A search among crystals of space group Cm for a crystal with a given bulk modulus

Which of 13 crystals of space group Cm has a bulk modulus of 168 GPa, within 5 GPa? We answer this by calculating one candidate at a time with SevenNet-l3i5+D3(BJ) in SevenNet 0.13.0. For each candidate, the formation energy is known from previous calculations, as listed here.

| candidate | formation energy (eV/atom) |
|---|---|
| GaIn5SbAs5 | -0.16 |
| Al2GaB3N6 | -0.87 |
| GaIn3Se3S | -0.52 |
| MgZn3Se4 | -0.79 |
| In6Te5S | -0.32 |
| AlGaIn2Sb4 | -0.06 |
| ScTaNbAlO8 | -2.96 |
| Mg7ZnTeSeS6 | -1.28 |
| InCdAgSe3 | -0.41 |
| Sb6Te6Se2S | -0.18 |
| AlGa2InSb4 | -0.07 |
| BiSb3Te4SeS | -0.24 |
| Bi2Sb2Te3Se3 | -0.26 |

To guide the choice, we rely on a trend seen in earlier results for crystals of space group Cm: where the formation energy is higher, the bulk modulus is mostly lower.

We start with AlGaIn2Sb4 and obtain a bulk modulus of 44 GPa.

Too low. The next candidate should have a lower formation energy, so we take ScTaNbAlO8, whose formation energy is -2.96 eV/atom. Result: 170 GPa.

This crystal is therefore the one we were looking for, and the search ends after two runs.